## Which share of O replaced by P gives CO2 (Ima2) the gap between filled and empty levels we want?

For CO2 (Ima2), which share of O replaced by P gives a gap between filled and empty levels of 7.01 eV, within 0.30 eV? I find out by running PBEsol calculations in GPAW. Keep in mind that the calculations cover just 0, 4.17, 6.25 and 12.5 %. Values in between were not computed.

Starting at 4.17 %, I obtain 1.28 eV. The result falls short of the target, and a single run gives no direction. I therefore try 12.5 %, which yields 0.92 eV. Since the last step went the wrong way, I go to the other side, to 0 %, and obtain 7.06 eV. The result lies within the tolerance, so I am done after three runs. An interpolation between the runs gives about 0.04 % for exactly 7.01 eV.

For reference, I collect every run from the steps above in the following table, in the order in which they were made.

| share replaced (%) | gap between filled and empty levels (eV) |
|---|---|
| 4.17 | 1.28 |
| 12.5 | 0.92 |
| 0 | 7.06 |